The aim is to find, among 11 crystals that contain yttrium, one with a volume per atom of 14.17 Å³, within 0.30 Å³. Candidates are calculated one by one with PBEsol in the unnamed plane-wave code. Each candidate's mean atomic mass is known in advance and listed below.

| candidate | structure | mean atomic mass (u) |
|---|---|---|
| YScAl2O6 | P2_1/c | 28.4 |
| YFe3 | R-3m | 64.1 |
| YPtSn | half-Heusler | 134.2 |
| Y2AgAuO4 | P-6m2 | 68.3 |
| YInF6 | P4/mmm | 39.7 |
| LuYV2O8 | I-4 | 41.1 |
| YScAlGaN4 | Cm | 35.8 |
| YAl2GaO6 | R32 | 30.9 |
| Y2CoNiO6 | P-6m2 | 39.1 |
| YB2 | I4/mmm | 36.8 |
| Y3Ga2InN6 | Cm | 50.4 |

For crystals that contain yttrium, earlier results show mean atomic mass and volume per atom mostly rising together. A higher mean atomic mass therefore points to a larger volume per atom. The first run, on YAl2GaO6, yields 9.69 Å³. Too low, so the search moves to a higher mean atomic mass and takes YFe3 (64.1 u), which yields 14.22 Å³. This is the crystal the search was looking for.